I searched 8 sheets that contain bromine for an in-plane Young's modulus of 56.8 N/m, allowing 0.7 N/m. The calculations were made with MACE-MPA-0 in MACE 0.3.16, one candidate after another. For each candidate, the mean nearest-neighbour distance has been calculated previously and is given in the following table.

| candidate | mean nearest-neighbour distance (Å) |
|---|---|
| NiBr2 | 2.5609 |
| CrGaS2Br2 | 2.4624 |
| FeBr2 | 2.6442 |
| MnBr2 | 2.7194 |
| PdBr2 | 2.6677 |
| InBiPBr | 2.8639 |
| ZnBr2 | 2.6576 |
| CoBr2 | 2.6078 |

Earlier results for sheets that contain bromine show that those with a larger mean nearest-neighbour distance mostly have a lower in-plane Young's modulus. I used this to guide the choice of candidates.

The search began with InBiPBr, which gave 22.9 N/m.

The result being too low, the next candidate was CoBr2, which has a smaller mean nearest-neighbour distance (2.6078 Å). It gave 36.8 N/m.

That is too low, so I took a crystal with a smaller mean nearest-neighbour distance next: CrGaS2Br2, with a mean nearest-neighbour distance of 2.4624 Å. It gave 56.9 N/m.

The search can stop here, as this crystal matches the target value, 56.8 N/m.